The task is to find the biaxial strain in the (001) plane at which TiMnGa2 (Cmmm) has a density of 6.842 g/cm³. A deviation of 0.007 g/cm³ is allowed. Each run is a calculation with SevenNet-l3i5, done in SevenNet 0.13.0. The runs can be done at 0, +0.75, +1.5 and +2.25 %. No other settings are possible.

The first setting is 0 %. The value there is 6.984 g/cm³. We have a value that is too high. It is known that stretching a crystal usually lowers its density. This points to +0.75 % as the next setting. That run gives 6.934 g/cm³. The last two runs define a straight line. On it, the target lies at roughly +2.13 %. The closest setting we can use is +2.25 %, which gives 6.843 g/cm³. This is within the tolerance, so the search ends.